### Setting the lattice parameter a of B2PN (P3m1): a search over pressure

Calculations with r2SCAN+D3(BJ) in VASP 6.6.1 determine the pressure at which B2PN (P3m1) has a lattice parameter a of 2.6836 Å, to within 0.0010 Å. The available settings are limited to 0, 1.5, 3 and 6 GPa.

First run, at 0 GPa: 2.7060 Å. The result so far is too high, and pressure usually shortens the lattice parameters. This points to 1.5 GPa, which gives 2.6995 Å. The last two runs, joined by a straight line, put the target near 5.2 GPa. The run at 6 GPa, the closest setting available, gives 2.6831 Å. The result lies within tolerance. Total: three runs.

All runs described above are listed below in the order performed.

| pressure (GPa) | a (Å) |
|---|---|
| 0 | 2.7060 |
| 1.5 | 2.6995 |
| 6 | 2.6831 |